Screening films that contain cadmium for a chosen ionisation energy

The task: find which of 12 films that contain cadmium reaches an ionisation energy of 5.9 eV, within 0.1 eV, calculating one candidate at a time with PBE in Quantum ESPRESSO. For each candidate, the band gap is known from earlier calculations:

```
candidate	crystal structure	film	band gap (eV)
CdHgAsI(11-20)	R3m	4.6 Å	1.969
ZnCd2Hg2Te5(11-20)	R3m	9.3 Å	1.012
CdSe(110)	zinc blende	8.8 Å	1.326
Cd3Cl2F4(111)	–	10 Å, Cl at the surface	2.827
Cd4HgS5(100)	I-4m2	4.2 Å	1.756
Cd4Te3Se(010)	Cm	9.2 Å	1.471
CdSnTe3(11-20)	R3m	8.8 Å	0.747
SrCdPbP2(0001)	–	15 Å, Pb at the surface	0.360
CdPbSeS(11-20)	R3m	4.1 Å	1.939
Cd5Te4S(11-20)	R3m	4.6 Å	1.946
CdSiAs2(11-20)	R3m	4.2 Å	1.039
Mg2BeCd2Te5(11-20)	R3m	9.0 Å	1.931
```

Earlier results for films that contain cadmium show that those with a larger band gap mostly have a higher ionisation energy. This guides the choice. For CdSiAs2(11-20), the first candidate, the ionisation energy is 5.4 eV. Too low. Moving to a larger band gap, the next candidate is CdSe(110) (1.326 eV), which yields 5.7 eV. Through the last two results, a straight line meets the target near a band gap of 1.517 eV. Cd4Te3Se(010), with 1.471 eV, is closest of those left and gives 5.5 eV. Against the rule of thumb, Cd4Te3Se(010) moved the result away from the target. The band gap alone does not decide, and the search continues. With the result too low, Cd4HgS5(100) is taken next, as its band gap of 1.756 eV is larger. It gives 5.9 eV. This crystal is the one looked for, found after four runs.